**Selecting from crystals of space group P3m1 by mean nearest-neighbour distance**

Which of 11 crystals of space group P3m1 has a mean nearest-neighbour distance of 2.62 Å within 0.02 Å? The mean nearest-neighbour distance is calculated with PBE+D3(BJ) in VASP 6.6.1, one candidate at a time. The table gives the known mean atomic mass of each candidate.

| candidate | mean atomic mass (u) |
|---|---|
| InAuO2 | 85.95 |
| TiPt2Te5Se | 128.33 |
| SnTeSe | 108.43 |
| HfTaVTe6 | 130.66 |
| Re2Mo2TeSe5S2 | 95.91 |
| TaMoTeS3 | 83.45 |
| MgCdSeS | 61.94 |
| LiGaSb2Se5 | 79.45 |
| VReTeSe3 | 100.28 |
| Sn2Te3Se | 116.53 |
| NbAsBr | 82.58 |

Earlier results for crystals of space group P3m1 show that those with a higher mean atomic mass mostly have a larger mean nearest-neighbour distance, which guides the choice.

The search begins with HfTaVTe6, with a mean nearest-neighbour distance of 2.78 Å.

This is too high, so a crystal with a lower mean atomic mass follows: SnTeSe (108.43 u), which gives 2.90 Å.

Contrary to the rule of thumb, the result moved away from the target with SnTeSe. Factors other than the mean atomic mass play a role, and we go on. Being too high, the result calls for a lower mean atomic mass. NbAsBr, with 82.58 u, gives 2.62 Å.

This crystal matches the target of 2.62 Å within tolerance and is the one sought, found after three runs.